Shear strain between [001] and [100] and the mean nearest-neighbour distance of TiCu (P4/nmm): locating a target value

Exercise: at which shear strain between [001] and [100] does the mean nearest-neighbour distance of TiCu (P4/nmm) reach 2.6062 Å, within 0.0010 Å? We answer this with calculations using EAM in LAMMPS 22 Jul 2025. Only the following settings can be computed: 0, +0.75, +1.5 and +2.25 %.

Start with +2.25 %. The calculation returns 2.5927 Å.

The first run used a setting at one end of the range, and its value is too low. Only settings on one side remain. The next run uses +1.5 %. It gives 2.5993 Å.

A linear estimate from the last two runs gives about +0.72 %. The nearest available setting is +0.75 %. There we get 2.6060 Å.

That is within the tolerance, and no further run is needed.